### Selecting one of the crystals that contain scandium by its band gap

The task is to find, among 14 crystals that contain scandium, one with a band gap of 1.39 eV ± 0.20 eV. Candidates are calculated one by one with r2SCAN in GPAW. Earlier calculations give the mean nearest-neighbour distance for each candidate. They are listed below.

```
candidate   structure  mean nearest-neighbour distance (Å)
NaScF4           R-3m                                2.124
YScGaN3          P3m1                                2.248
Sc2AlInN4        Cmmm                                2.173
Sc3SnC          Pm-3m                                2.450
Na2LiScCl6      Fm-3m                                2.669
ScAgO2           R-3m                                2.087
LuSc3N          Pm-3m                                2.501
LuScAl2Se6     P2_1/c                                2.499
LuSc2AlN4       I-4m2                                2.171
Sc3C2I          P-3m1                                2.435
ScZr3S4         Pm-3m                                2.609
ScIr        CsCl type                                2.785
Sc3TlC          Pm-3m                                2.456
ScTaO4         I4_1md                                1.980
```

Among crystals that contain scandium, those with a larger mean nearest-neighbour distance mostly have a smaller band gap. Earlier results show this. The search uses it. The search starts with LuSc3N. The result is 0.00 eV. That is too low. The next candidate has a smaller mean nearest-neighbour distance. It is YScGaN3, at 2.248 Å, and it gives 1.20 eV. This crystal meets the target of 1.39 eV. The search stops here.